At what thickness of a film with (100) faces does the work function of NbVN2 (Imm2) reach 4.104 eV, to within 0.004 eV? We answer this with PBEsol calculations in VASP 6.6.1. Calculations are available only at 4.3, 5.7, 7.1 and 8.5 Å, so the answer has to be one of these settings.

The first run, at 5.7 Å, gives 4.082 eV. The value is below the target. With only one point we cannot tell the direction, so we try 7.1 Å as well, which gives 4.103 eV. The result is therefore acceptable and no further runs are needed.